Target electron affinity of CaAl2O4 (P2_1/m): scan in thickness of a film with (010) faces

Target: electron affinity of CaAl2O4 (P2_1/m) equal to 1.05 eV (tolerance 0.01 eV). Varied: thickness of a film with (010) faces. Method: HSEsol, VASP. Before the property calculations, each structure was relaxed with HSE06. No runs are provided outside the set 3.8, 5.7, 7.5 and 9.4 Å.

At 9.4 Å, the first calculation yields 1.01 eV. 5.7 Å is run second. The first run used an extreme setting and gave too low a value, which leaves only settings on one side. The value for 5.7 Å is 1.20 eV.

Target bracketed by 5.7 Å and 9.4 Å. Next run at 7.5 Å: 1.05 eV. This is within the tolerance, and the search ends.

Each run is given below, in the sequence in which it was carried out.

```
thickness (Å),electron affinity (eV)
9.4,1.01
5.7,1.20
7.5,1.05
```